Using Quantum ESPRESSO at the PBE level, we search for the strain along [1-100] under uniaxial stress at which ZrTi6N7 (R-3m) attains a volume per atom of 9.98 Å³, to within 0.01 Å³. The settings considered here are limited to -0.75, 0, +0.75 and +1.5 %.

The first calculation, at 0 %, gives 9.94 Å³. The result to date is too low. It is established that stretching a crystal usually gives it more volume, so the search continues with +0.75 %, for which a value of 9.98 Å³ is obtained. This value meets the target within the tolerance, and no further calculations are required.